For Ti2TeS3 (P3m1), the aim is a volume per atom of 20.10 Å³ within 0.06 Å³. The biaxial strain in the (0001) plane is varied, and each setting is calculated with PBE+D3(BJ) in VASP 6.6.1. We were able to run the calculations at -2, -1, 0, +1 and +2 %, and at no other settings.

At 0 %, the starting point, the result is 19.98 Å³. With the value too low, the choice of the next setting follows from the fact that stretching a crystal usually gives it more volume. Accordingly, +1 % is tried next, and it yields 20.29 Å³. The target of 20.10 Å³ lies between the results for 0 % and +1 %. These are neighbouring settings, and neither is within the tolerance, so the search stops without a match. Of the two, 0 % is closer, at 19.98 Å³. Drawing a straight line between the results, the target would be reached at about +0.4 %.